# Finding a crystal with a chosen density among crystals of space group R-3c

Which of 10 crystals of space group R-3c has a density of 5.028 g/cm³, within 0.100 g/cm³? To find out, the density was calculated for one candidate after another with rigid-ion Morse in LAMMPS. The table below gives the mean atomic mass of every candidate, which was known beforehand.

```
candidate	mean atomic mass (u)
Ca3TiNiO6	29.34
SrSnO3	50.87
BaSnO3	60.81
Gd2O3	72.50
Sr4ZrO6	48.88
Fe2O3	31.94
Al2O3	20.39
Sc2O3	27.58
Ca3TiCoO6	29.37
MgTiO3	24.03
```

Previous results indicate that, for crystals of space group R-3c, those with a higher mean atomic mass tend to have a higher density as well. I used this to select the candidates. For the first candidate, Ca3TiCoO6, the density is 3.999 g/cm³. Since the result is too low, I moved to Sr4ZrO6, whose mean atomic mass is higher at 48.88 u, and this gives 4.992 g/cm³. This lies close enough to the target of 5.028 g/cm³, so the search ended with this crystal after two runs.